The aim is to find, among 10 crystals that contain nitrogen, one with a lattice thermal conductivity at 300 K of 119.78 W/(m K), within 4.00 W/(m K). Candidates are calculated one by one with PBEsol in Quantum ESPRESSO 7.5. Previously calculated Debye temperature for each candidate:

```
candidate,structure,elastic Debye temperature (K)
AlGa2N3,I-4m2,680.1
ScInN2,P-4m2,394.5
Al2InN3,I-4m2,615.6
B4As3N,P-43m,781.8
Sr2HgN2,I4/mmm,292.4
Al2GaN3,P3m1,774.4
Ga2InN3,I-4m2,505.9
ZnSiN2,R-3m,752.5
ScInN2,I4_1/amd,604.9
GaAl3N4,P-43m,804.0
```

Trend from earlier results, limited to crystals that contain nitrogen: higher Debye temperature, mostly higher lattice thermal conductivity at 300 K. Candidates are picked accordingly.

Run 1 is Ga2InN3. Its lattice thermal conductivity at 300 K is 82.45 W/(m K). The result falls short of the target. Next is a crystal with a higher Debye temperature, ScInN2 (I4_1/amd) (604.9 K), which gives 11.89 W/(m K). Contrary to the rule of thumb, ScInN2 (I4_1/amd) is further from the target than the previous candidate. The Debye temperature is not the only factor. To bring the value up, GaAl3N4 is taken next, with a higher Debye temperature of 804.0 K. It gives 117.43 W/(m K). With 117.43 W/(m K), GaAl3N4 meets the target after three runs.